**Finding the pressure that gives Se (P3_221) the minimum direct gap I want**

The aim is to locate the pressure for which the minimum direct gap of Se (P3_221) comes to 0.98 eV within 0.01 eV, using HSE06@PBE in GPAW. Before these calculations, all structures had been relaxed with PBE+D3(BJ). The calculations can only be done at 0, 0.5, 1 and 1.5 GPa, not at values in between.

A first calculation at 0 GPa comes out at 1.09 eV. The first run used the setting at the very end of the range, and its result was too high, so the search continued with the settings on the only side left, beginning with 0.5 GPa. It gave 0.99 eV. That falls within the tolerance, so no further runs are needed.